This workflow searches for the biaxial strain in the (001) plane that brings the mean nearest-neighbour distance of BiSbTe2Se (Cm) to 2.9729 Å (tolerance 0.0008 Å). Each run is a PBE+D3(BJ) calculation in VASP. Only the settings -3, -1.5, 0, +1.5 and +3 % are available for runs in this workflow.

The search begins with a run at 0 %. The result is 2.9772 Å.

At this point the result is too high. It is known that stretching a crystal usually moves its atoms apart, so the search moves to −1.5 %, obtaining 2.9725 Å.

The value of 2.9725 Å at −1.5 % is within tolerance, so the search is complete after two runs.